The strain along [11-20] under uniaxial stress at which Ga4TeSe3 (P3m1) attains a prescribed uniaxial stress

Calculations with SevenNet-l3i5+D3(BJ) in SevenNet are used to find the strain along [11-20] under uniaxial stress at which the uniaxial stress of Ga4TeSe3 (P3m1) matches -1.2 GPa, with a tolerance of 0.1 GPa. Runs were possible at -2.4, -1.2, +1.2 and +2.4 % only, and the discussion below is confined to these settings.

At +2.4 %, the initial calculation yields a value of 1.1 GPa. At -1.2 %, the calculation gives -0.6 GPa. This setting was selected because the preceding value was too high and because more stretching needs more tensile stress. From the last two runs, a linear estimate gives about -2.5 %. Of the available settings, -2.4 % lies closest, and it yields -1.2 GPa. As this value is within the tolerance of the target, the search is concluded, having required three runs in total.